Which of 14 films with (110) faces that contain oxygen has a minimum direct gap of 1.496 eV, within 0.100 eV? Candidates were calculated one at a time using r2SCAN in VASP 6.6.1.

From earlier calculations, the mean nearest-neighbour distance was available for every candidate:

| candidate | crystal structure | film | mean nearest-neighbour distance (Å) |
|---|---|---|---|
| ThSiO4(110) | I4_1/amd | 5.0 Å | 1.7547 |
| NaNO2(110) | Imm2 | 14.8 Å | 1.5500 |
| BiVO4(110) | I4_1/amd | 10.3 Å | 1.8065 |
| ZnO(110) | rock salt | 6.0 Å | 2.0068 |
| HfO2(110) | I4_1/amd | 4.2 Å | 1.9499 |
| Zn2CdO3(110) | Cmc2_1 | 10.1 Å | 1.9722 |
| CdO(110) | zinc blende | 5.4 Å | 2.1218 |
| MgO(110) | rock salt | 8.8 Å | 2.0259 |
| Ba2YNbO6(110) | Fm-3m | 9.0 Å | 2.1531 |
| TaNO(110) | P2_1/c | 7.0 Å | 1.9710 |
| ZrHfO4(110) | I4_1/a | 3.6 Å | 1.9848 |
| SiGeO4(110) | I4_1md | 8.6 Å | 1.7617 |
| Li2SiO3(110) | Cmc2_1 | 4.7 Å | 1.6835 |
| K2O(110) | antifluorite | 11.2 Å | 2.6881 |

The choice was guided by earlier results for films with (110) faces that contain oxygen, among which a larger mean nearest-neighbour distance mostly went with a smaller minimum direct gap.

1. A first calculation for Ba2YNbO6(110) returned 2.722 eV.
2. To bring the value down, a larger mean nearest-neighbour distance was needed. K2O(110), at 2.6881 Å, was calculated and returned 1.502 eV.

The result met the target of 1.496 eV within the tolerance, so this was the crystal being sought.